**Candidates among crystals that contain germanium with a prescribed band gap**

Calculations with r2SCAN in the unnamed code, performed for one candidate at a time, were used to find which of 13 crystals that contain germanium has a band gap of 1.7 eV, within 0.1 eV.

For each candidate, the table below lists the mean nearest-neighbour distance from earlier calculations.

\begin{tabular}{lrr}
\hline
candidate & structure & mean nearest-neighbour distance (Å) \\
\hline
GeSn2TeSe3 & P1 & 2.7151 \\
TiNbGe & P3m1 & 2.7329 \\
CaGeO3 & cubic perovskite & 2.0210 \\
VW2Si3Ge3 & Cm & 2.5929 \\
BaCuGe3 & Fmm2 & 2.7094 \\
Ca3GeS & Pm-3m & 2.8325 \\
CaCu2Ge2 & I4/mmm & 2.5800 \\
Ni3Ge & P6\_3/mmc & 2.4842 \\
SiGe6O8 & F-43m & 1.8198 \\
Si5Ge & Amm2 & 2.3584 \\
TiNiGe & half-Heusler & 2.4330 \\
Li2CdGeSe4 & I-42m & 2.4448 \\
GePb3TeSe3 & Cm & 2.8194 \\
\hline
\end{tabular}

Guided by earlier results for crystals that contain germanium, candidates were chosen on the basis that a larger mean nearest-neighbour distance mostly goes with a smaller band gap among them.

For BaCuGe3, the first candidate, the calculated band gap is 0.0 eV. With the value below the target, we turned to CaGeO3, whose mean nearest-neighbour distance is smaller at 2.0210 Å, giving 1.7 eV. With this result within the tolerance, the crystal meets the target of 1.7 eV, and no further candidates were examined.